How the minimum direct gap of Ge8Se7S (Cm) depends on strain along [010] under uniaxial stress: status of the search

For Ge8Se7S (Cm), I want to know at which strain along [010] under uniaxial stress the minimum direct gap equals 1.447 eV to within 0.005 eV. I run GPAW with GLLB-SC at a series of settings to find out. The starting point was a set of structures relaxed earlier with rev-vdW-DF2. For this question I am limited to the settings -2.25, -1.5, -0.75 and 0 %, and I cannot place runs between them.

My first calculation was at 0 %. The result is 1.557 eV. Since the first value, taken at one end of the available settings, was too high, the remaining candidates all lie on a single side. Next comes -0.75 %, and it gives 1.515 eV.

Drawing a straight line through the last two results, I estimate the target at roughly -1.96 %. I ran the closest available setting, -2.25 %, and got 1.450 eV. With that, the target of 1.447 eV is met within the tolerance, after three runs in total.